The runs below search 10 crystals of space group P4/nmm for one whose maximum zone-centre phonon frequency without LO shift is 246.81 cm⁻¹, allowing 10.00 cm⁻¹ either way. Each run covers one candidate and uses PBE+D3(BJ) in GPAW 26.7.0. The following table collects the mean nearest-neighbour distance of the candidates, as found in earlier calculations.

| candidate | mean nearest-neighbour distance (Å) |
|---|---|
| SnPbO2 | 2.2850 |
| NaAgSe | 2.8193 |
| CuI | 2.6596 |
| PbO | 2.3335 |
| HfSiSe | 2.6637 |
| AgI | 2.8929 |
| BiClO | 2.5725 |
| ZrSiTe | 2.7642 |
| CuCl | 2.3896 |
| LiSbSe2 | 2.6745 |

Within crystals of space group P4/nmm, previous results show an opposite trend between the two properties: as the mean nearest-neighbour distance increases, the maximum zone-centre phonon frequency without LO shift mostly decreases. The next candidate is chosen with this in mind.

The search begins with SnPbO2, which gives 484.49 cm⁻¹. That is above the target. The next candidate therefore has a larger mean nearest-neighbour distance: LiSbSe2, at 2.6745 Å, which gives 253.98 cm⁻¹. This is the crystal that was looked for, found after two runs.